## A hunt through crystals with the half-Heusler structure for a given lattice parameter a

The search covers 14 crystals with the half-Heusler structure. The goal is a lattice parameter a of 6.1508 Å, within 0.0400 Å. One by one, candidates get an r2SCAN+rVV10 calculation in VASP. One property is known from the start: the mean atomic mass. The table lists it for every candidate.

| candidate | mean atomic mass (u) |
|---|---|
| NbFeSb | 90.2 |
| NbCoSi | 60.0 |
| InAuSn | 143.5 |
| LaPdSn | 121.3 |
| TiCoAs | 60.6 |
| RuMoSi | 75.0 |
| InNiSn | 97.4 |
| LiMgAs | 35.4 |
| TiPtGe | 105.2 |
| NbFeBi | 119.2 |
| YPdSn | 104.7 |
| ScPdSn | 90.0 |
| TiCoSi | 45.0 |
| ZnCuN | 47.6 |

Earlier results give a useful hint, at least for crystals with the half-Heusler structure. The mean atomic masses and lattice parameters a mostly move together. So a candidate with a higher mean atomic mass likely has a larger lattice parameter a.

We start with NbCoSi. The result is 5.5870 Å. The result is below the target. We turn to a crystal with a higher mean atomic mass: InNiSn, at 97.4 u. Its result is 6.1466 Å. This is the crystal the search was looking for.